The ionisation energy of films that contain silicon: a search for a set value

We look for an ionisation energy of 5.098 eV, within 0.100 eV, among 12 films that contain silicon. Each candidate is calculated separately. The method is PBE, the program SIESTA. For each candidate, earlier calculations provide the band gap. The following table collects them.

| candidate | crystal structure | film | band gap (eV) |
|---|---|---|---|
| Si2Ge(010) | Imma | 11.7 Å, H-capped | 0.9 |
| ZnSiP2(11-20) | R3m | 7.6 Å | 0.6 |
| SnGeSiC(11-20) | P3m1 | 3.7 Å | 0.8 |
| Si2Ge3Sn(100) | I-4m2 | 6.1 Å, H-capped | 1.1 |
| MgSiO3(100) | C2/m | 10.4 Å | 2.9 |
| In2Si2O7(110) | C2/m | 5.2 Å | 1.7 |
| Si2CN4(100) | Aea2 | 8.3 Å | 3.5 |
| PtSiS(001) | P2_13 | 5.8 Å | 1.0 |
| SiGe2Pb(100) | Pmn2_1 | 8.4 Å | 0.2 |
| LaNbSi2O8(100) | I-4m2 | 6.9 Å | 2.5 |
| SiGeO4(001) | P2_1 | 14.3 Å | 2.6 |
| ZrSiN2O(010) | Cc | 11.5 Å | 2.5 |

For films that contain silicon, earlier results link band gap and ionisation energy. Where the band gap is larger, the ionisation energy is mostly higher too. This helps us pick candidates.

The first candidate is MgSiO3(100). Its ionisation energy comes out as 6.508 eV. Too high. We need a smaller band gap, so we take In2Si2O7(110) (1.7 eV). It gives 7.178 eV. Against the rule of thumb, In2Si2O7(110) takes us away from the target. The band gap is not the only factor. The search continues. Since the value is too high, the search moves to a smaller band gap. The next candidate is ZnSiP2(11-20), with 0.6 eV. It gives 5.167 eV. It is within the tolerance, so the search ends with this crystal.